## Screening crystals of space group Amm2 by density

We searched 10 crystals of space group Amm2 for a density of 5.8 g/cm³ within 0.2 g/cm³, running PBEsol in Quantum ESPRESSO on one candidate at a time.

Each candidate's mean atomic mass, known beforehand, is listed here.

| candidate | mean atomic mass (u) |
|---|---|
| Li8SiGeO8 | 15.8 |
| LaNiC2 | 55.4 |
| HfPN3 | 50.3 |
| Hf2In3Au3 | 161.5 |
| ZrSn2Pb3O9 | 72.9 |
| Ba2ZrTiO6 | 51.0 |
| BaZr3Pb2O9 | 64.6 |
| Ta3VSe10 | 98.8 |
| SrCaRu2O6 | 42.6 |
| KNbS3 | 45.6 |

Earlier results for crystals of space group Amm2 showed that those with a higher mean atomic mass mostly had a higher density, and this guided the choice.

1. First, Ba2ZrTiO6 was calculated and gave 6.1 g/cm³.
2. The value exceeded the target, so we moved to a lower mean atomic mass and took HfPN3 (50.3 u), which gave 5.8 g/cm³.

It met the target of 5.8 g/cm³, so no further crystals were examined.